**Tuning the Fermi velocity of Ta (bcc) by biaxial strain in the (001) plane**

I want to know at what biaxial strain in the (001) plane the Fermi velocity of Ta (bcc) comes to 5.597 ×10⁵ m/s, within 0.030 ×10⁵ m/s, and I determine this from PBE calculations run in FLEUR MaX-R8.1. The geometries come from an earlier relaxation with PBEsol. Only the following settings can be run: 0, +1, +2 and +3 %.

Starting point: 0 %, with a result of 6.120 ×10⁵ m/s. The first run was at the end of the setting range, and its value was too high. With only one direction left, I moved to +2 %, which gave 5.862 ×10⁵ m/s.

Since the change went the right way but fell short, the next setting is +3 %, further along. Result: 5.578 ×10⁵ m/s. The result is within tolerance of the target, so no further runs are needed. Total: three runs. For exactly 5.597 ×10⁵ m/s, interpolation between the runs gives roughly +2.93 %.